Goal: find the strain along [0001] under uniaxial stress at which ZnCdSn2O6 (R3) has a volume per atom of 12.873 Å³ (±0.020 Å³). All runs used PBE in VASP. Runs are only available at 0, +1.2, +2.4 and +3.6 %.

Starting at 0 %: 12.736 Å³. Stretching a crystal usually gives it more volume. With the current value too low, that points to +2.4 %, and the run there gives 12.929 Å³. A linear estimate from the last two runs points to about +1.7 %, so I ran the nearest setting, +1.2 %: 12.831 Å³. The target of 12.873 Å³ lies between the results for +1.2 % and +2.4 %, which are adjacent settings, yet neither is within the tolerance. +1.2 % comes closest at 12.831 Å³. Linear interpolation puts the crossing near +1.7 %.